The question here is which shear strain between [010] and [100] gives Si3Sn (Pmn2_1) a minimum direct gap of 0.440 eV, within 0.004 eV. I calculated it with r2SCAN in GPAW 26.7.0. I have 0, +1.8, +3.6 and +5.4 % to choose from when setting up runs, and nothing in between.

First run: 0 %, result 0.454 eV. Since the starting setting was already an extreme one and the result was too high, I could only move in one direction. The next run, with +1.8 %, gives 0.441 eV. That is within the tolerance, so the search ends here.